At which biaxial strain in the (001) plane does IrGe (Pnma) reach a volume per atom of 15.824 Å³, within 0.010 Å³? We determine this by r2SCAN calculations with VASP. No settings other than -1, -0.5, 0, +0.5 and +1 % can be used for a run.

The starting point is 0 %, with a result of 15.685 Å³. Known from physics: stretching a crystal usually gives it more volume. With the current value too low, the search moves to +1 % and obtains 15.829 Å³. With this, the target of 15.824 Å³ is met within the tolerance, and the search stops.